The task is to find, among 14 crystals of space group P3m1, one with a lattice parameter a of 3.8841 Å, within 0.0300 Å. Candidates are calculated one after another with PBE+D3(BJ) in SIESTA.

Each candidate is listed with its mean atomic mass, which is known beforehand.

| candidate | mean atomic mass (u) |
|---|---|
| ZnCdSeS | 72.2 |
| AlGa3In2N6 | 45.8 |
| AlGa3In2Sb6 | 99.7 |
| AlGa3In2As6 | 76.3 |
| Ga3InSe4 | 80.0 |
| AlGa3In2P6 | 54.3 |
| ZnCdHgTe3 | 126.9 |
| CdI2 | 122.1 |
| Al4Te2SeS | 59.3 |
| GaIn2SbP2 | 80.5 |
| AlIn3As3N | 76.3 |
| In2CS | 68.4 |
| MgCd2AsP | 71.0 |
| Ga3InTe4 | 104.3 |

The choice is guided by earlier results for crystals of space group P3m1, in which a higher mean atomic mass mostly goes with a larger lattice parameter a.

AlGa3In2N6 is the first candidate. Its result is 3.2995 Å.

Since the result is below the target, the next candidate should have a higher mean atomic mass. We choose AlGa3In2Sb6 (99.7 u), which gives 4.4588 Å.

We next take ZnCdSeS, whose mean atomic mass of 72.2 u is closest to the linear estimate of 73.0 u from the last two results. It gives 4.0584 Å.

From a straight line through the two most recent results, the target corresponds to a mean atomic mass of about 60.2 u. The closest remaining crystal is Al4Te2SeS (59.3 u), with a result of 3.8671 Å.

With this result inside the tolerance, the search stops here, after four runs.